## Controlling the density of Ge2Bi2Te5 (R3m) through the biaxial strain in the (0001) plane

Which biaxial strain in the (0001) plane brings the density of Ge2Bi2Te5 (R3m) to 6.99 g/cm³, within 0.02 g/cm³, was established by successive rev-vdW-DF2 calculations with VASP. Calculations are available only at -1, 0, +1 and +2 %, so the search is confined to these settings.

Starting at 0 %, the calculation gives 6.96 g/cm³. Because stretching a crystal usually lowers its density, a result that is too low points to the side of the range where -1 % lies, and the run at that setting gave 7.04 g/cm³. Although the target of 6.99 g/cm³ lies between the values obtained at the neighbouring settings -1 % and 0 %, neither value is within the tolerance, so the search found no setting. The nearest result, 6.96 g/cm³, belongs to 0 %, and interpolating along a straight line gives about -0.4 % as the point where the target would be reached.